For TiO2 (rutile), which biaxial strain in the (001) plane gives a density of 4.01 g/cm³, within 0.01 g/cm³? We answer this with calculations in VASP, using PBE. Calculations can be run only at the following settings: 0, +0.75, +1.5 and +2.25 %.

We begin at 0 %, which gives 4.14 g/cm³.

As things stand the result is too high. We know that stretching a crystal usually lowers its density, and this points towards +1.5 %. That setting gives 4.05 g/cm³.

Drawing a straight line through the last two results, we expect the target at about +2.17 %. The nearest setting we can use is +2.25 %. It gives 4.01 g/cm³.

The result falls within the tolerance, so no further runs are needed. In all, three runs were made.